This search targets a maximum zone-centre phonon frequency without LO shift of 240 cm⁻¹ (within 1 cm⁻¹) for Ga2SbAs (P-4m2) by varying the biaxial strain in the (001) plane. All runs use r2SCAN in the unnamed code. I could only run calculations at -2.4, -1.2, 0, +1.2 and +2.4 %, so the answer is restricted to these settings.

I start at 0 % and obtain 245 cm⁻¹. The value so far exceeds the target. To find the right direction, I make a second run at +2.4 % and find 235 cm⁻¹. The last two runs, joined by a straight line, put the target at roughly +1.2 %. At +1.2 %, the nearest available setting, I find 240 cm⁻¹. The result agrees with 240 cm⁻¹ within the tolerance, which concluded the search. In total I made three runs.